Which of the crystals of space group Pm-3m has the wanted bulk modulus

Goal: find among 15 crystals of space group Pm-3m one with a bulk modulus of 20.15 GPa within 5.00 GPa. Candidates are calculated one after another using PBE in GPAW 26.7.0.

For each candidate, the mean nearest-neighbour distance is already known from earlier calculations. The values are:

```
candidate  mean nearest-neighbour distance (Å)
Sc3AlSi                                   2.69
Ti3TaC4                                   2.19
CsK3Cl4                                   3.30
Sc3AlGe                                   2.72
Rb4Br3Cl                                  3.47
Sc3AlC                                    2.44
Ge4TeS3                                   2.80
Na4ClF3                                   2.52
LuTi3H8                                   1.96
Al4As3P                                   2.63
ScSi4Sn3                                  2.81
BaSr3S4                                   3.09
KNa3H4                                    2.55
SrB6                                      1.90
Na4Cl3F                                   2.76
```

Known trend for crystals of space group Pm-3m: as mean nearest-neighbour distance rises, bulk modulus mostly falls. The choice of candidates follows this. The search starts with Rb4Br3Cl, which gives 12.48 GPa. The value is too low, so the search moves to a smaller mean nearest-neighbour distance. CsK3Cl4 has 3.30 Å, and its result is 15.45 GPa. This is the crystal the search was for. The search ends.